## Matching a target formation energy within a set of crystals of space group C2/m that contain germanium

Among 11 crystals of space group C2/m that contain germanium, the goal is a formation energy of −0.688 eV/atom, within 0.090 eV/atom. Candidates are calculated individually with PBEsol using VASP 6.6.1. The table below lists the volume per atom of each candidate, as known from earlier calculations.

```
candidate,volume per atom (Å³)
Hf2Zn2GeO8,11.9
SiGe3O8,9.0
Zr8Si7Ge,17.8
Li2ZnGeO4,8.9
HgGeO3,12.2
Pt6Si3Ge,15.2
Zn2Si2GeO8,10.9
SiGe2Sn3N8,11.3
GeBiSbTe4,29.6
Ge3Sn2Te5,27.9
Hf2SiGeO8,10.5
```

To choose the next candidate, it helps that for crystals of space group C2/m that contain germanium a larger volume per atom has mostly gone with a higher formation energy in earlier results.

The first candidate is SiGe3O8, with a formation energy of −2.034 eV/atom. The value is below the target. A crystal with a larger volume per atom is needed, so I took Zr8Si7Ge (volume per atom of 17.8 Å³), and it gives −0.653 eV/atom. So this is the one, and the search ends after two runs.